Screening crystals of three elements by minimum direct gap

Task: among 9 crystals of three elements, find one with a minimum direct gap of 2.642 eV to within 0.090 eV. Candidates are calculated one after another with revPBE+D3(BJ) in CP2K 2026.2. Known mean atomic mass values for the candidates:

\begin{tabular}{lrr}
\hline
candidate & structure & mean atomic mass (u) \\
\hline
Ga2AsP & P-4m2 & 61.3 \\
Al2AsP & R3m & 40.0 \\
GaAl3As4 & P-43m & 56.3 \\
GaInSe2 & P-6m2 & 85.6 \\
InCuTe2 & I-42d & 108.4 \\
Si2PbN4 & Cc & 45.6 \\
Na3SbS3 & R3c & 41.0 \\
Cd2TeSe & R3m & 107.8 \\
SnSiO4 & P2 & 35.1 \\
\hline
\end{tabular}

Earlier results for crystals of three elements show that those with a higher mean atomic mass mostly have a smaller minimum direct gap, which helps pick the next candidate.

1. First candidate: Ga2AsP, with a minimum direct gap of 1.161 eV.
2. Too low, so we chose SnSiO4, with a lower mean atomic mass of 35.1 u. It gives 2.659 eV.

This is the crystal we were looking for, found after two runs.